Selection by defect formation energy from hydrogen interstitials in crystals that contain germanium

Candidates are taken from 9 hydrogen interstitials in crystals that contain germanium and calculated one by one with the unnamed plane-wave code at the PBE level, until one has a defect formation energy within 0.05 eV of -0.28 eV.

Table: maximum shift of a host atom per candidate, from earlier calculations.

| candidate | crystal structure | defect | max. shift of a host atom (Å) |
|---|---|---|---|
| SiGe4SnN8 | R3m | H interstitial, cell of 29 atoms | 0.4 |
| Si5GeC4 | I-4 | H interstitial, cell of 41 atoms | 0.7 |
| LaCu2Ge2 | I4/mmm | H interstitial, cell of 26 atoms | 0.1 |
| TiNbSiGe | Cm | H interstitial, cell of 33 atoms | 0.2 |
| LaYGeO5 | Pc | H interstitial, cell of 33 atoms | 0.8 |
| NiPt3Si3Ge | Pm | H interstitial, cell of 33 atoms | 0.2 |
| Hf2V2SiGe | P4mm | H interstitial, cell of 25 atoms | 0.0 |
| Hf5GeN8 | I-4 | H interstitial, cell of 29 atoms | 0.2 |
| Pd3PtGe4 | Pm | H interstitial, cell of 33 atoms | 0.2 |

For hydrogen interstitials in crystals that contain germanium, earlier results indicate that the defect formation energy is mostly higher where the maximum shift of a host atom is larger. Candidates are selected accordingly.

First calculated: the H interstitial in LaCu2Ge2, with a defect formation energy of 0.50 eV.

The value is too high. The H interstitial in Hf2V2SiGe, whose maximum shift of a host atom is smaller at 0.0 Å, is calculated next and gives -0.25 eV.

This is the crystal being searched for, and the search ends.